## Finding a crystal with a wanted surface energy among films with (001) faces that contain palladium

This search covers 11 films with (001) faces that contain palladium. The aim is a surface energy of 1.11 J/m², with a tolerance of 0.03 J/m², and the surface energy is computed with EAM in LAMMPS for one candidate at a time. Earlier calculations already give the mean nearest-neighbour distance for every candidate. These values are collected here.

| candidate | crystal structure | film | mean nearest-neighbour distance (Å) |
|---|---|---|---|
| Fe2CoPd(001) | Cmcm | 6.1 Å | 2.4719 |
| Pd2Pt3(001) | C2/m | 8.7 Å | 2.7062 |
| Au2Pd(001) | I4/mmm | 17.8 Å | 2.7939 |
| NiPd(001) | C2/m | 17.3 Å | 2.5612 |
| Pd3Pt2(001) | Immm | 20.9 Å | 2.7076 |
| Ni3Pd2(001) | C2/m | 10.9 Å | 2.5147 |
| Ni2Pd(001) | C2/c | 8.4 Å | 2.5343 |
| AuPd(001) | P2/m | 4.6 Å | 2.7046 |
| AuPd2(001) | Cmcm | 9.9 Å | 2.7407 |
| Au4Pd(001) | C2/m | 6.0 Å | 2.7271 |
| FeCo2Pd2(001) | C2/m | 10.4 Å | 2.5108 |

Within films with (001) faces that contain palladium, earlier results link a larger mean nearest-neighbour distance to a lower surface energy in most cases. This relation shapes the choice of candidates.

The search begins with Ni2Pd(001), with a surface energy of 1.56 J/m². That is too high, so the next candidate should have a larger mean nearest-neighbour distance. We chose AuPd(001), whose mean nearest-neighbour distance is 2.7046 Å, and it gives 1.17 J/m². A straight line through the last two results puts the target at a mean nearest-neighbour distance of about 2.7308 Å. Of the remaining candidates, Au4Pd(001) (2.7271 Å) comes nearest, and it gives 1.15 J/m². The last two results define a straight line that reaches the target at a mean nearest-neighbour distance of about 2.7721 Å. Among those left, Au2Pd(001) is closest (2.7939 Å), and its result is 1.11 J/m². With this value inside the tolerance, the search is complete and this crystal is the answer.